**Screening of crystals that contain nitrogen for a chosen Debye temperature**

Among 9 crystals that contain nitrogen, we search for one with a Debye temperature of 464.24 K within 20.00 K. Candidates are computed one by one using PET-OMat-S in UPET. For every candidate, mean atomic mass is known in advance:

| candidate | structure | mean atomic mass (u) |
|---|---|---|
| Ti8CN3 | Cmmm | 36.41 |
| YInN2 | C2/m | 57.94 |
| RuW3N4 | P3m1 | 88.58 |
| TiNb4N5 | C2/m | 48.95 |
| TiWN | I4_1md | 81.90 |
| Sc2GaN3 | Immm | 33.61 |
| Al3GaB2N6 | P3m1 | 21.36 |
| Ti4CN3 | Pm-3m | 30.69 |
| HfTi2N3 | P-3m1 | 52.71 |

The choice of candidates relies on a trend from earlier results for crystals that contain nitrogen: a higher mean atomic mass mostly goes with a lower Debye temperature.

For HfTi2N3, the first candidate, the calculated Debye temperature is 633.37 K. Since the value is too high, TiWN is tried next, having a higher mean atomic mass of 81.90 u. It yields 392.71 K. Since the value is too low, YInN2 is tried next, having a lower mean atomic mass of 57.94 u. It yields 494.02 K. The search concluded without a match. Based on the results obtained and the rule guiding the selection, the desired crystal should have a mean atomic mass between 57.94 u and 81.90 u, yet none of the remaining untried candidates falls within this range. The closest computed value, 494.02 K, was found for YInN2.